Search among crystals that contain indium for a wanted basal-plane Drude plasma energy

Aim: among 9 crystals that contain indium, find one with a basal-plane Drude plasma energy of 5.71 eV, within 0.10 eV. Candidates are calculated one by one with PBEsol in Quantum ESPRESSO.

Fermi velocity of each candidate, from earlier calculations:

```
candidate  structure  mean Fermi velocity (×10⁵ m/s)
GaInP2          R-3m                            7.12
Zn2InN          R-3m                            6.13
TiIn2         I4/mmm                            3.80
InCu2N          R-3m                            5.65
InCd2N          R-3m                            5.16
InBP2           R-3m                            9.60
Zr2TiIn       P4/mmm                            2.94
Mg2InN          R-3m                            5.54
InPd         WC type                            7.55
```

Among crystals that contain indium, those with a higher Fermi velocity have mostly had a higher basal-plane Drude plasma energy in earlier results. The choice follows this trend. For Zr2TiIn, calculated first, the result is 4.36 eV. Being below the target, this result points to a crystal with a higher Fermi velocity. InCd2N, whose Fermi velocity is 5.16 ×10⁵ m/s, gives 5.67 eV. This crystal meets the target within tolerance, found after two runs. End of search.